Searching crystals that contain tantalum for a target formation energy

Which of 13 crystals that contain tantalum has a formation energy of −1.3130 eV/atom, within 0.0500 eV/atom? We calculate the formation energy for one candidate at a time, with r2SCAN in VASP 6.6.1.

The table below shows the mean nearest-neighbour distance for each candidate, taken from earlier calculations.

```
candidate,structure,mean nearest-neighbour distance (Å)
TaV4Si3,I4/mcm,2.46
TaNbS5,Pm,2.38
Li4TaNb3O12,R3,1.92
TaWSi2Ge2,C2,2.54
Ta2W4Mo,R-3m,2.73
TaP,I4_1md,2.53
TaNb5N6,Cm,2.21
TaW2Mo,F-43m,2.77
TiTaNbN3,Imm2,2.14
Ta4VN5,P-6m2,2.19
TaVW2,Pmmm,2.73
TaNbP2,R-3m,2.52
TaW6,R-3,2.74
```

We draw on earlier results for crystals that contain tantalum. In these, a larger mean nearest-neighbour distance mostly means a higher formation energy. That steers the choice.

Candidate one is TaP. The calculation gives −1.0082 eV/atom.

Above the target. Next comes TaV4Si3, with a smaller mean nearest-neighbour distance of 2.46 Å. It gives −0.5181 eV/atom.

Against expectation, TaV4Si3 takes us further from the target. Other factors besides the mean nearest-neighbour distance matter. We keep searching. We need a lower value, so we move to a smaller mean nearest-neighbour distance. Ta4VN5 has 2.19 Å and gives −1.3240 eV/atom.

This is within the tolerance of the target, and the search stops after three runs.